## Searching crystals of three elements for a specified elastic constant C13

This search looks for a crystal with an elastic constant C13 of 25.51 GPa, within 5.00 GPa, among 10 crystals of three elements. Each candidate is calculated separately with PET-OMAD-S as implemented in UPET.

The mean nearest-neighbour distance of each candidate is known from earlier calculations and is listed below.

| candidate | mean nearest-neighbour distance (Å) |
|---|---|
| K4PCl (R-3m) | 3.17 |
| ZrTaN2 (P-3m1) | 2.23 |
| Cd2PCl (R3m) | 2.52 |
| Si2GeSn (P-4m2) | 2.47 |
| Mg2BrCl3 (P-6m2) | 2.44 |
| Hf2TiC3 (I4/mmm) | 2.20 |
| GaBAs2 (P3m1) | 2.20 |
| YGa2N3 (I-4m2) | 2.02 |
| ZrHf4C5 (R-3m) | 2.31 |
| Al2AsP (I-42d) | 2.39 |

Among crystals of three elements, a larger mean nearest-neighbour distance has in earlier results mostly gone with a lower elastic constant C13, and the choice is made accordingly.

1. The first candidate is ZrTaN2, with a calculated elastic constant C13 of 183.42 GPa.
2. This is above the target, so a crystal with a larger mean nearest-neighbour distance is taken next: K4PCl, with a mean nearest-neighbour distance of 3.17 Å. It gives 7.20 GPa.
3. This is below the target, so a crystal with a smaller mean nearest-neighbour distance is taken next: Cd2PCl, with a mean nearest-neighbour distance of 2.52 Å. It gives 13.48 GPa.
4. With the value too low, the next choice is Si2GeSn, whose mean nearest-neighbour distance of 2.47 Å is smaller. The calculation gives 49.13 GPa.

With a target of 25.51 GPa, the search yields no match after four runs. The results and the guiding rule indicate a mean nearest-neighbour distance between 2.47 Å and 2.52 Å for the wanted crystal, but the untried candidates all lie outside this interval. The result nearest to it was that of Cd2PCl, 13.48 GPa.